At what biaxial strain in the (001) plane does Ga2SbAs (P-4m2) reach a density of 5.42 g/cm³, within 0.01 g/cm³? Calculations with r2SCAN+SOC in the unnamed plane-wave code can answer that, as follows. The set of settings is fixed at -0.5, 0, +0.5 and +1 %, and runs outside that set are not possible.

Starting at -0.5 %, the calculation gives 5.46 g/cm³.

So far the result is too high, and because stretching a crystal usually lowers its density, the search moves to +0.5 %. That run gives 5.39 g/cm³.

The linear estimate from the last two runs is about +0.07 %. The nearest setting I can use is 0 %, and it gives 5.42 g/cm³.

That falls within the tolerance around the target, which ends the search.

To keep track, this table collects each run mentioned above in chronological order.

| strain (%) | density (g/cm³) |
|---|---|
| -0.5 | 5.46 |
| 0.5 | 5.39 |
| 0 | 5.42 |